The task is to find, among 11 crystals of two elements, one whose minimum direct gap is 1.48 eV within 0.10 eV. The minimum direct gap comes from rev-vdW-DF2 calculations in Quantum ESPRESSO, run for one candidate at a time. The table lists the formation energy for each candidate, as obtained in earlier calculations.

```
candidate   structure  formation energy (eV/atom)
SnF2       P2_12_12_1                      -2.383
GeH2       P2_12_12_1                       0.357
WSe2              R3m                      -0.552
As2S3          P2_1/c                      -0.224
Si3C5              Cm                       0.627
AuCl3          P2_1/c                      -0.405
PbBr2            R-3m                      -1.133
BN           wurtzite                      -1.351
MoS2         P6_3/mmc                      -1.039
Si3H            P-3m1                       0.040
WS2               R3m                      -0.974
```

In earlier results for crystals of two elements, the formation energy and the minimum direct gap mostly move in opposite directions. A higher formation energy therefore points to a smaller minimum direct gap, and that guides the choice.

1. I started with Si3C5 and got a minimum direct gap of 0.33 eV.
2. Since the value falls short, a candidate with a lower formation energy comes next. That is GeH2 (0.357 eV/atom), which gives 1.49 eV.

The value is acceptably close to 1.48 eV, which makes this crystal the answer.